I want the share of I replaced by H at which NaI (rock salt) has a Young's modulus of 45 GPa, to within 1 GPa. The runs are PBE calculations in Quantum ESPRESSO 7.5. My calculations are restricted to 0, 25, 75 and 100 %, so the answer has to come from those runs.

First run at 25 %: 22 GPa. Too low. With a single run I cannot tell the direction, so I make a second run at 0 %, which gives 21 GPa. That went the wrong way, so I try 75 %, on the other side. It gives 29 GPa. Still short of the target in the same direction, so next is 100 %. Result: 45 GPa. This is close enough to 45 GPa, and the search ends.